We look for a crystal among 10 crystals that contain sulfur whose minimum optical phonon frequency is 25 cm⁻¹, within 2 cm⁻¹. The minimum optical phonon frequency is calculated with r2SCAN, using GPAW, for one candidate after the other.

Here are the candidates with their mean atomic mass, which is known in advance.

| candidate | structure | mean atomic mass (u) |
|---|---|---|
| NbS | NiAs type | 62 |
| Zn2SeS | P3m1 | 60 |
| Mg3HgSe2S2 | P3m1 | 62 |
| Mg3ZnTeSe2S | Amm2 | 57 |
| Zn4Te2SeS | P-42m | 78 |
| Cd3TeSeS | P3m1 | 96 |
| HgS | P6_3mc | 116 |
| CdZnS2 | P-4m2 | 60 |
| Ag3SBr | R3 | 87 |
| MgZnSeS | P3m1 | 50 |

The choice of candidate is guided by earlier results for crystals that contain sulfur, in which a higher mean atomic mass mostly came with a lower minimum optical phonon frequency. First, we calculate MgZnSeS. The result is 72 cm⁻¹. Since the result is above the target, we look for a higher mean atomic mass. Zn4Te2SeS, at 78 u, gives 64 cm⁻¹. Too high. The next choice is Cd3TeSeS, with a higher mean atomic mass of 96 u, and it yields 25 cm⁻¹. This crystal is the one we were looking for, so the search ends after three runs.